## Finding the biaxial strain in the (110) plane that gives Cs2SiCl2F4 (I4/mmm) a chosen in-plane stress

For Cs2SiCl2F4 (I4/mmm), the question is which biaxial strain in the (110) plane gives an in-plane stress of −0.141 GPa within 0.020 GPa. It is answered with PBEsol calculations, run in VASP. Runs are possible at -1, -0.5, +0.5 and +1 %, and not at any setting in between.

At +0.5 %, the first run yields 0.086 GPa. It is known that more stretching needs more tensile stress. As the value obtained so far is too high, the search moves to −1 %, and the result there is −0.181 GPa. The runs at −1 % and +0.5 % bracket the target. The next run, at −0.5 %, gives −0.088 GPa. The target of −0.141 GPa falls between the results for −1 % and −0.5 %, which are adjacent settings, and neither result is close enough. Of the two, −1 % comes nearest with −0.181 GPa. Interpolating linearly, the target would be met at roughly −0.78 %.

All runs from the preceding steps appear in the table below, kept in the order in which they were made.

| strain (%) | in-plane stress (GPa) |
|---|---|
| 0.5 | 0.086 |
| −1 | −0.181 |
| −0.5 | −0.088 |